AlInAs2 (P-4m2): the biaxial strain in the (001) plane that gives a chosen density

Calculations with PBE in CP2K 2026.2 are used to find the biaxial strain in the (001) plane that brings the density of AlInAs2 (P-4m2) to 4.616 g/cm³, within 0.008 g/cm³. Calculations can be done at -1.2, 0, +1.2 and +2.4 % and at no other setting.

A first calculation at +1.2 % yields 4.503 g/cm³.

It is known that stretching a crystal usually lowers its density. With the current value too low, the search continues at -1.2 %, which yields 4.612 g/cm³.

With this value the target of 4.616 g/cm³ is met, and no further run is needed.